Question: which of 14 crystals of space group I-4 has a band gap of 2.28 eV, within 0.20 eV? The band gap is calculated with HSE06 in VASP, one candidate at a time. The calculations used structures previously relaxed with r2SCAN. The following table gives the mean atomic mass, known beforehand, for every candidate.

```
candidate    mean atomic mass (u)
ZnAlGaSe4                   68.28
YScV2O8                     30.31
CuAgHgSnTe4                125.14
CuAgHgSnSe4                100.83
MgAg2GeSe4                  78.57
CdAg2SnSe4                  95.34
ScAlIn2N4                   44.70
CuAuRe2O8                   63.41
Hg2GeSnAs4                 111.53
Cu2AgAsS4                   54.77
ZnCuAgSiS4                  49.14
Cd2SiSnAs4                  83.91
BaMgZrHfO6                  52.73
CuAgHgSnS4                  77.37
```

For crystals of space group I-4, earlier results indicate that the band gap is mostly smaller when the mean atomic mass is higher. This is used to select candidates.

1. The first candidate is Cu2AgAsS4. Its band gap comes out as 0.93 eV.
2. The result is too low. YScV2O8, with a lower mean atomic mass of 30.31 u, follows and gives 4.06 eV.
3. By a linear estimate, the target corresponds to a mean atomic mass of roughly 44.22 u. Of those left, ScAlIn2N4, at 44.70 u, is the closest and yields 2.78 eV.
4. From the last two results, a linear estimate places the target at a mean atomic mass of about 50.32 u. The candidate nearest to this is ZnCuAgSiS4, with a mean atomic mass of 49.14 u. It gives 2.41 eV.

ZnCuAgSiS4 meets the target with 2.41 eV, after four runs.